We search 11 gold-doped crystals for a substitution energy of 0.816 eV, within 0.100 eV, calculating one candidate at a time with PBEsol in VASP.

The table below lists the change in volume per atom of each candidate from earlier calculations.

```
candidate   crystal structure                                                               defect  change in volume (%)
Cd                        hcp                                           Au-doped, cell of 36 atoms                  -1.1
NiPtIr2Si4                 Pm                                           Au-doped, cell of 32 atoms                   0.6
SrZn2P2                 P-3m1                                           Au-doped, cell of 30 atoms                   0.4
Zn2Cd4Se5S               P3m1                                           Au-doped, cell of 36 atoms                   0.4
NiCu6Pt                P4/mmm                                           Au-doped, cell of 32 atoms                   0.5
HgCdSe2                  P3m1                                           Au-doped, cell of 36 atoms                  -0.8
Mg2Cd3Ag3               P-6m2                                           Au-doped, cell of 24 atoms                  -1.1
YRh2Si2                I4/mmm                                           Au-doped, cell of 25 atoms                   0.8
Al2O3                    R-3c                                           Au-doped, cell of 40 atoms                   3.2
Pd2Si                  I4/mmm  Au-doped, +1.5% biaxial strain in the (001) plane, cell of 24 atoms                   0.2
Pd4Pt2Si3                Amm2                                           Au-doped, cell of 36 atoms                   0.7
```

Since earlier results for gold-doped crystals mostly pair a larger change in volume per atom with a higher substitution energy, the candidates are chosen accordingly.

For the first candidate, Au-doped YRh2Si2, the substitution energy comes out as 1.680 eV. Above the target, the search moves to a smaller change in volume per atom and takes Au-doped SrZn2P2 (0.4 %). This gives 0.771 eV. This result lies within the tolerance, so this crystal is the one looked for.